The goal is to find, among 13 films that contain vanadium, one with a surface energy of 2.4 J/m² to within 0.1 J/m². We compute the surface energy candidate by candidate, using PBEsol in VASP.

The table below lists the mean nearest-neighbour distance of each candidate, known from earlier calculations.

| candidate | crystal structure | film | mean nearest-neighbour distance (Å) |
|---|---|---|---|
| VGe2Sb(11-20) | R3m | 5.5 Å | 2.5109 |
| VFe(110) | CsCl type | 8.0 Å | 2.3719 |
| VRuO4(010) | P2_1/c | 7.2 Å | 1.8388 |
| Nb3V(100) | Pmma | 6.4 Å | 2.5838 |
| NbVC2(11-20) | P-6m2 | 4.5 Å | 1.8719 |
| Ti2VC2N(110) | I4mm | 8.4 Å | 2.0231 |
| VNi2(110) | Immm | 4.1 Å | 2.3236 |
| VCo2MoSi2(100) | Pmn2_1 | 3.5 Å | 2.3242 |
| NbVO4(100) | I-4m2 | 3.9 Å | 1.8663 |
| HfVO4(010) | Cmmm | 6.6 Å | 1.9011 |
| V2SiC(11-20) | R-3m | 8.6 Å | 2.1092 |
| CaV2O6(110) | C2/m | 13.7 Å | 1.7605 |
| YVO4(110) | I4_1/amd | 5.0 Å | 1.7974 |

So for films that contain vanadium, earlier results say the mean nearest-neighbour distance and the surface energy mostly rise together. A larger mean nearest-neighbour distance tends to mean a higher surface energy, and we pick on that basis.

The search opens with HfVO4(010), with a surface energy of 0.6 J/m². This undershoots. The search turns to VFe(110), whose mean nearest-neighbour distance is larger at 2.3719 Å. The result is 2.7 J/m². From a straight line through the last two results, we'd want a mean nearest-neighbour distance around 2.3046 Å. That points to VNi2(110) (2.3236 Å), with a result of 2.4 J/m². Here we have it: this crystal is the one we wanted.